The aim is to find, among 16 crystals that contain scandium, one whose volume per atom comes to 22.3 Å³, within 0.7 Å³. I ran PBE+D3(BJ) in VASP for one candidate at a time.

I already had the mean atomic mass of each candidate. The list follows.

| candidate | mean atomic mass (u) |
|---|---|
| ScBi2SbSe6 (R3m) | 105.9 |
| ScCuPCl (R3m) | 43.7 |
| ScAl2BN4 (Amm2) | 20.7 |
| ScVAs2Br2 (Pm) | 67.6 |
| LuScCl2O2 (P4mm) | 53.8 |
| ScB2Sb3 (P-6m2) | 72.0 |
| ScB7N8 (Pmm2) | 14.5 |
| ScGaTeSe2 (R3m) | 80.0 |
| Sc2Te3 (R-3m) | 94.5 |
| ScB2N3 (Cm) | 18.1 |
| Sc2Bi2As3I3 (C2/m) | 111.3 |
| ScAuO2 (P3m1) | 68.5 |
| ScTaTe2O2 (P3m1) | 85.5 |
| ScAgBr4 (P2/m) | 78.7 |
| ScTaTe2S2 (P3m1) | 90.9 |
| Sc2GeTe2Se2 (R3m) | 82.2 |

The choice of candidates follows earlier results for crystals that contain scandium: there, those whose mean atomic mass is higher mostly have a volume per atom that is larger as well.

I started with ScB2N3, whose volume per atom came out as 8.5 Å³. That is too low, so I moved to a crystal with a higher mean atomic mass: ScGaTeSe2, at 80.0 u. It gave 23.8 Å³. Following a straight line through the last two results leads to a mean atomic mass of about 73.9 u. I ran ScB2Sb3, the nearest remaining candidate at 72.0 u, and obtained 22.6 Å³. Since this result is within the tolerance, I stopped here. This is the crystal the search was for.